**Search over biaxial strain in the (0001) plane for a chosen in-plane stress of Ga3InTeSe3 (P3m1)**

An in-plane stress of -0.756 GPa, within 0.100 GPa, is targeted for Ga3InTeSe3 (P3m1) by varying the biaxial strain in the (0001) plane. All runs were made in GPAW with PBE+D3(BJ). The available settings are limited to -1.5, -0.75, +0.75 and +1.5 %.

The initial run was done at -1.5 % and yields -1.498 GPa. The value so far is too low. Since more stretching needs more tensile stress, the next run uses -0.75 %, which gives -0.724 GPa. The target of -0.756 GPa is thus met within tolerance, and the search stops here. Interpolating between the runs, a value of exactly -0.756 GPa is estimated at about -0.781 %.